Determination of the pressure at which Na2S (antifluorite) attains a specified minimum direct gap

The minimum direct gap of Na2S (antifluorite) is to be brought to 2.54 eV, within 0.03 eV, by adjusting the pressure. Each run is a PBEsol calculation in ABINIT 10.8.3. The settings open to calculation are restricted to 0, 1.5, 3 and 6 GPa.

The initial run is made at 0 GPa and gives 2.39 eV.

The search began at the end of the range. That first value was too low. So the remaining settings all lie on one side. Next comes 1.5 GPa, which gives 2.53 eV. That result lies within the tolerance, and the search is complete.